Strain along [001] under uniaxial stress required for a given volume per atom of MgAl4CuO8 (F-43m)

This section determines the strain along [001] under uniaxial stress for which the volume per atom of MgAl4CuO8 (F-43m) is 9.769 Å³ within 0.006 Å³. All runs use MACE-MPA-0 in MACE. Runs are available at -2, -1, 0, +1 and +2 % and at no intermediate or further settings.

A first run at -2 % results in 9.706 Å³. So far the result is too low. From physics, stretching a crystal usually gives it more volume. Accordingly, -1 % was run next, and it gave 9.731 Å³. The last step went in the right direction but not far enough, so the next run is at +1 %. It gives 9.785 Å³. A linear estimate based on the last two runs gives +0.4 %. This is rounded to the nearest available setting, 0 %, which gives 9.757 Å³. No available setting meets the target. The neighbouring settings 0 % and +1 % give results on either side of 9.769 Å³, both outside the tolerance. 0 % comes closest with 9.757 Å³, and linear interpolation places the target at about +0.4 %.